The question is at which biaxial strain in the (001) plane the volume per atom of Rb2SnBr6 (Fm-3m) reaches 33.465 Å³, within 0.020 Å³. I answered it with CHGNet 0.3.0+D3(BJ) calculations in the chgnet package. Only the following settings are available for the runs: -2.25, -1.5, -0.75 and 0 %.

The first run, at 0 %, gives 33.780 Å³. At this point the result is too high. The physics helps here: stretching a crystal usually gives it more volume. So -1.5 % is the sensible next step, and it returns 33.473 Å³. That is within the tolerance, so the search stops here.